The question addressed here is at which biaxial strain in the (0001) plane the volume per atom of Ti6Si2B (P-62m) comes to 14.99 Å³ within 0.02 Å³. Calculations with PBE in VASP 6.6.1 provide the answer. Calculations are available only at the settings -0.8, 0, +0.8 and +1.6 %.

Starting at 0 %, the calculation returns 14.70 Å³.

It is known that stretching a crystal usually gives it more volume. As the result so far is too low, the search moves to +0.8 %, where the value is 14.84 Å³.

The last two runs, joined by a straight line, point to roughly +1.66 %. At +1.6 %, the closest setting that can be used, the result is 14.98 Å³.

This satisfies the tolerance, which concludes the search.